The task is to find, among 10 crystals of space group R3m, one whose band gap is 1.86 eV within 0.07 eV. Calculations use LDA in Elk, one crystal at a time. Structures were relaxed beforehand with PBEsol.

The table gives the known mean atomic mass for every candidate.

```
candidate,mean atomic mass (u)
ZnAlPS,38.8
Al2O3,20.4
HgPbTeSe,153.6
CdSnSeS,85.5
GaAlP2,39.7
GeSe,75.8
InAgSeS,83.4
AlInP2,50.9
MgGeSeS,52.0
CsGeCl3,62.4
```

Guide for crystals of space group R3m, from earlier results: a higher mean atomic mass mostly comes with a smaller band gap. For HgPbTeSe, the first candidate, the result is 0.00 eV. The result falls short, so the search moves to a lower mean atomic mass: CdSnSeS (85.5 u) yields 0.00 eV. Too low. Next comes ZnAlPS, with a lower mean atomic mass of 38.8 u, giving 1.87 eV. This is the crystal the search was for, and no further candidate is checked.